The question to be answered is at which biaxial strain in the (0001) plane the volume per atom of MnO (R-3m) reaches 10.876 Å³, within 0.020 Å³. It is answered by calculations with PBE in Quantum ESPRESSO 7.5. Only a limited set of settings is available for the calculations, namely -3, -2, -1 and 0 %.

A starting value of 10.915 Å³ is obtained at 0 %. The next setting is fixed by the observation that stretching a crystal usually gives it more volume. As the present value is too high, the run is made at −2 %. It gives 10.706 Å³. The target is seen to lie between the results at −2 % and 0 %, so −1 %, which lies between them, is tried next. It gives 10.809 Å³. The target of 10.876 Å³ cannot be met with the available settings. It falls between the results for the adjacent settings −1 % and 0 %, neither of which is close enough. The setting 0 % is the nearest, with 10.915 Å³. By straight-line interpolation, the target would be reached at about −0.4 %.